SnP2S6 (single layer): biaxial strain in its plane required for a specified ionisation energy

This search looks for the biaxial strain in its plane that brings the ionisation energy of SnP2S6 (single layer) to 6.44 eV, to within 0.01 eV, using PBE calculations in VASP. Only the settings 0, +1, +2 and +4 % are supported for runs.

Starting at 0 %, the run returns 6.32 eV. With the first run at an end of the range and its value too low, only one direction is left to explore. The workflow continues with +1 %: 6.38 eV.

From the last two runs, a linear estimate places the target at about +2.0 %. At +2 %, the nearest setting available, the result is 6.44 eV. With this result inside the tolerance, the workflow finishes after three runs.